Using GPAW with PBEsol, we search for the share of Ru replaced by Co that brings the maximum atomic spin moment of TiNbRu2 (P4/mmm) to 1.17 μB within 0.02 μB. Only the settings 25, 50, 75 and 100 % are admissible for the calculations.

A first calculation at 50 % returns 1.24 μB. Too high, but a single point leaves the direction open, so a second run follows at 25 %. It yields 1.38 μB. The last step went the wrong way, so 75 %, on the other side, is next. It gives 1.16 μB. The result is close enough to the target of 1.17 μB, so no further runs are needed.